## Finding the strain along [110] under uniaxial stress that gives TiO2 (I4_1/amd) a chosen static permittivity

For TiO2 (I4_1/amd), we look for the strain along [110] under uniaxial stress at which the static permittivity equals 61.6 within 0.4. Each run uses PBE in VASP 6.6.1. The calculations cover only the settings -0.5, 0, +0.5 and +1 %.

At 0 %, the starting point, the calculation yields 59.4. The value falls short of the target, and one point alone gives no direction. We therefore run at -0.5 % and find 57.2. From a linear estimate through the last two points, the target lies at about +0.50 %. At +0.5 %, the closest available setting, the calculation gives 61.9. Here the result reaches the target of 61.6 within the tolerance, and the search ends.